The question was at which biaxial strain in the (001) plane the minimum optical phonon frequency of Y2C3N6 (C2/m) reaches 113.7 cm⁻¹, to within 0.5 cm⁻¹. I've tried to answer it with HSE06 calculations in the unnamed code. We can run at -4.5, -3, -1.5 and 0 %, but not at anything in between or beyond those.

I started at 0 %, which gave 109.7 cm⁻¹.

The first run used a setting at one end of the range, and its result was too low. That leaves only the settings on one side, so I tried -1.5 % next, which gave 113.7 cm⁻¹.

That falls within the tolerance, so no further runs were needed.